The volume per atom of InTlCu2Se4 (I-4) as a function of strain along [001] under uniaxial stress, with a search for a target value

Here I determine, with PET-OMAD-S calculations in UPET, the strain along [001] under uniaxial stress at which InTlCu2Se4 (I-4) has a volume per atom of 24.55 Å³ within 0.01 Å³. I can give results for -2.4, -1.2, 0 and +1.2 % only, since these are the settings at which runs are possible.

My first run is at +1.2 % and yields 24.64 Å³.
So far the result is too high, and stretching a crystal usually gives it more volume. I therefore tried -1.2 % next and got 24.55 Å³.
With this, the search is done. The result is within the tolerance, and it took two runs.